Setting the thickness of a film with (001) faces to obtain a given electron affinity for SiO2 (rutile)

We ask at which thickness of a film with (001) faces the electron affinity of SiO2 (rutile) reaches 4.07 eV within 0.04 eV, and answer this with PBEsol+D3 calculations in GPAW. We use crystal structures that were previously relaxed with r2SCAN. We compute this quantity only at 4, 6.7, 9.4 and 12.1 Å.

The search begins at 6.7 Å, which yields 4.40 eV. Being too high, this result needs a second run to indicate the direction. At 12.1 Å, we obtain 4.07 eV. The result meets the tolerance, and no further runs are needed.